Which of these 14 films with (100) faces that contain arsenic has an electron affinity of 4.894 eV, within 0.030 eV? To answer that, the candidates were calculated one at a time with PBE in Quantum ESPRESSO 7.5. We already have the band gap of each candidate from previous calculations. They are:

| candidate | crystal structure | film | band gap (eV) |
|---|---|---|---|
| Ga2In3As5(100) | I-4m2 | 8.5 Å | 0.8 |
| Al5As2P3(100) | Imm2 | 7.9 Å | 1.4 |
| Ga4AsP2N(100) | – | 8 Å, N at the surface | 1.3 |
| GaInSbAs(100) | Pmm2 | 10.9 Å | 0.4 |
| Al3Ga2As3P2(100) | Imm2 | 4.0 Å | 1.9 |
| AlGa2As2N(100) | I-4m2 | 3.8 Å | 0.4 |
| Al3AsP2(100) | Pmn2_1 | 3.9 Å | 2.2 |
| ZnAs(100) | Pbca | 8.6 Å | 0.8 |
| Al3Ga2As5(100) | I-4m2 | 6.1 Å | 0.3 |
| Ga4In2AsP4N(100) | – | 8 Å, N at the surface | 1.0 |
| AlGa2As2P(100) | Imm2 | 4.0 Å | 1.8 |
| Al2GaAs3(100) | – | 8 Å, As at the surface | 1.1 |
| In5Sb2As3(100) | Imm2 | 6.8 Å | 0.5 |
| Al4Ga2Sb3As3(100) | – | 8 Å, Sb at the surface | 0.6 |

A helpful pattern from earlier work on films with (100) faces that contain arsenic is that those with a larger band gap mostly have a smaller electron affinity. We can use that to decide which candidate to try.

Starting with AlGa2As2N(100), the calculated electron affinity is 4.429 eV. Since the value falls short, the next candidate is Al3Ga2As5(100), whose band gap of 0.3 eV is smaller. The result is 4.886 eV. This crystal is the answer, since its result is within the tolerance of the target.